## Picking a crystal from crystals that contain tin by its band gap

Which of these 9 crystals that contain tin has a band gap of 1.448 eV, within 0.100 eV? I calculated the band gap with PBEsol in GPAW, one candidate at a time. Before these calculations, the structures had been relaxed with PBE.

For each candidate the mean atomic mass is already known and given here.

```
candidate,structure,mean atomic mass (u)
VTlSnC,P3m1,96.5
MgZnGeSnO6,R3,37.7
SiSn3O8,C2,42.7
TiSnO4,Cmmm,38.4
YMn6Ge2Sn4,P6/mmm,79.9
Si2GeSnO8,P1,31.3
Sn2SeS,R-3m,87.1
InNiAu2Sn,P3m1,137.2
SnSiO4,C222_1,35.1
```

I chose the next candidate using a trend from earlier results for crystals that contain tin: where the mean atomic mass is higher, the band gap is mostly smaller.

1. The search starts at MgZnGeSnO6, whose band gap is 2.121 eV.
2. Too high. I moved to TiSnO4, whose mean atomic mass is higher at 38.4 u, and got 1.452 eV.

This crystal is the match, and the search is finished after two runs.